The target is a film height of 6.69 Å for InSbTeSe2 (single layer), with a tolerance of 0.01 Å. The setting to be varied is the biaxial strain in its plane. All runs use PBE+D3 in CP2K 2026.2. Calculations are available only at the following settings: 0, +0.5, +1 and +2 %.

The first run, at 0 %, gives 6.72 Å.

The value from the first run is too high. That run used the outermost setting, so nothing lies further in that direction. We therefore turn to +1 %, and obtain 6.65 Å.

A straight line through the last two runs reaches the target at about +0.43 %. The nearest available setting is +0.5 %. It gives 6.69 Å.

That value falls within the tolerance, and the search stops here.